We look for the biaxial strain in the (0001) plane at which the mean nearest-neighbour distance of PtRh5B6 (R32) reaches 2.0831 Å, within 0.0009 Å, using PBEsol in VASP. Runs can only be done at -1, -0.5, 0, +0.5 and +1 %.

We start at -0.5 % and obtain 2.0855 Å.

The value is above the target. With only one point, the direction is unclear, so we try -1 % and get 2.0905 Å.

Turning back to the other side, a run at 0 % returns 2.0811 Å.

Closest to 2.0831 Å is 0 %, with 2.0811 Å, but it still lies outside the tolerance, as does its neighbour in the pair -0.5 % and 0 %. The target lies between their results. Drawing a straight line between them, it would be met at about -0.23 %.